Locating a specified band gap among crystals that contain tellurium

Objective: identify which of 9 crystals that contain tellurium has a band gap of 2.71 eV, within 0.10 eV. The band gap is calculated with r2SCAN+D4 in the unnamed plane-wave code, one candidate at a time. The table below gives the mean atomic mass of every candidate, which is known beforehand.

| candidate | mean atomic mass (u) |
|---|---|
| TeO2 (P4_12_12) | 53.20 |
| CdTe (rock salt) | 120.00 |
| Sb2Te3 (tetradymite) | 125.26 |
| Na2Te (antifluorite) | 57.86 |
| SnTe (zinc blende) | 123.16 |
| HgTe (P3_121) | 164.09 |
| GeSb4Te7 (P-3m1) | 121.07 |
| TeO2 (Pbca) | 53.20 |
| TeO2 (P2_12_12_1) | 53.20 |

Within crystals that contain tellurium, earlier results link a higher mean atomic mass to a smaller band gap in most cases. The selection relies on this.

1. CdTe is calculated first. Its band gap is 0.00 eV.
2. The result is below the target, so the next candidate has a lower mean atomic mass: TeO2 (P4_12_12), at 53.20 u. It gives 3.45 eV.
3. Joining the last two results by a straight line gives a mean atomic mass of roughly 67.53 u for the target. The closest candidate left is Na2Te, with 57.86 u. It gives 2.69 eV.

This is the crystal sought, and the search ends.